Which of 12 crystals of three elements has a minimum direct gap of 1.32 eV, within 0.10 eV? The minimum direct gap is calculated with optB86b-vdW in VASP, one candidate at a time. The structures were relaxed beforehand with r2SCAN.

The table lists the known mean atomic mass of every candidate.

```
candidate	mean atomic mass (u)
ScGa3O6 (Cm)	35
LiAsO3 (R-3)	26
Si3SnO8 (P1)	28
Au5Cl4F (I4/mmm)	115
BaMoO4 (I4_1/a)	50
TlAgTe (Pnma)	147
Cd3SeS2 (Imm2)	80
Ge2SeS (P4/nmm)	64
Ga2TeS2 (I4_1md)	66
HfPbO3 (Amm2)	87
Zn5TeS4 (I-4m2)	58
Ge2N2O (Cmc2_1)	38
```

Among crystals of three elements, a higher mean atomic mass mostly goes with lower values of minimum direct gap, according to earlier results. The search uses this.

First comes LiAsO3, which gives 4.18 eV. This is more than the target, which points toward a higher mean atomic mass. Au5Cl4F, with 115 u, gives 1.28 eV. This crystal is the one looked for, found after two runs.